## Pressure needed for a given effective electron mass of SrZrAl2O6 (I-42m)

Which pressure gives SrZrAl2O6 (I-42m) an effective electron mass of 1.199 mₑ, within 0.004 mₑ? Runs with PBEsol in VASP 6.6.1 are used to find it. Runs are available only at 0, 2.5, 5 and 10 GPa.

The first setting is 2.5 GPa. It gives 1.230 mₑ. This lies above the target. A single run cannot show the trend, so the next run is at 5 GPa. The result is 1.198 mₑ. This value lies close enough to the target of 1.199 mₑ. The search is complete.